A worked search: effective hole mass across crystals that contain cadmium

Our question: which of 9 crystals that contain cadmium has an effective hole mass of 0.402 mₑ, within 0.020 mₑ? We calculate the effective hole mass for one candidate at a time, with PBE+D3 in GPAW.

Earlier calculations give the band gap of each candidate. They are listed below.

| candidate | structure | band gap (eV) |
|---|---|---|
| Be2CdHgS4 | P3m1 | 1.2 |
| Zn3CdTe2Se2 | Cmm2 | 0.8 |
| CdHgBr4 | P-4m2 | 1.8 |
| Ca2CdHgS4 | P3m1 | 1.0 |
| CdHgI4 | P-4m2 | 1.6 |
| Zn2CdHgS4 | P3m1 | 0.8 |
| Zn3CdTe2SeS | Cm | 0.8 |
| Zn3CdSe2S2 | P3m1 | 0.8 |
| Cd2PbTe3 | P3m1 | 1.0 |

In earlier results for crystals that contain cadmium, band gap and effective hole mass mostly rise together. So we pick candidates by their band gap.

We begin with CdHgI4. Its calculated effective hole mass is 0.624 mₑ. Too high, so the next pick has a smaller band gap. That is Be2CdHgS4, at 1.2 eV, and it comes out at 0.571 mₑ. Above the target, so the next candidate should have a smaller band gap. Zn3CdTe2Se2, at 0.8 eV, gives 0.189 mₑ. Since the value is too low, a crystal with a larger band gap is chosen next. This is Ca2CdHgS4, with 1.0 eV, and it gives 0.390 mₑ. So this is the crystal that matches the target of 0.402 mₑ. The search ends.